We seek, among 8 crystals that contain antimony, a crystal whose mean nearest-neighbour distance equals 2.4640 Å to within 0.0200 Å. Each candidate is computed in turn with PBE in GPAW.

Below, the candidates are listed with their known mean atomic mass.

| candidate | structure | mean atomic mass (u) |
|---|---|---|
| Ge2Sb2Se5 | Cm | 87.1 |
| Ga4Sb2AsP | Pm | 78.5 |
| Cu6SnSb | P4/mmm | 77.7 |
| Al4SbAsP2 | P-42m | 45.8 |
| In4SbAs2P | P-42m | 95.2 |
| GeSnBiSb3Te8 | Pm | 127.6 |
| LuZrSb | I4/mmm | 129.3 |
| Ca2Cd2SbAsI2 | Fmm2 | 94.4 |

Among crystals that contain antimony, a higher mean atomic mass has mostly gone with a larger mean nearest-neighbour distance in earlier results. The choice of candidates follows this trend.

Starting with Ge2Sb2Se5 yields 2.6571 Å.

Next is Cu6SnSb, whose mean atomic mass of 77.7 u is lower. Its result is 2.7485 Å.

Against expectation, Cu6SnSb moves the result away from the target, so more than mean atomic mass is at work. The search proceeds. Since the value is too high, Al4SbAsP2 is tried next, having a lower mean atomic mass of 45.8 u. It yields 2.4585 Å.

With this, the crystal sought is found after three runs.